We search for the biaxial strain in the (001) plane at which the density of WMoSi3Ge (P4mm) reaches 8.60 g/cm³ within 0.02 g/cm³, computing each run with PBEsol in GPAW 26.7.0. Runs are possible only at 0, +0.75, +1.5 and +2.25 %, and the search therefore stays within this set.

The first run, at 0 %, gives 8.80 g/cm³.

So far the value is too high. We know that stretching a crystal usually lowers its density. The next run therefore uses +1.5 % and returns 8.59 g/cm³. The result meets the target of 8.60 g/cm³ within the tolerance, so the search stops here.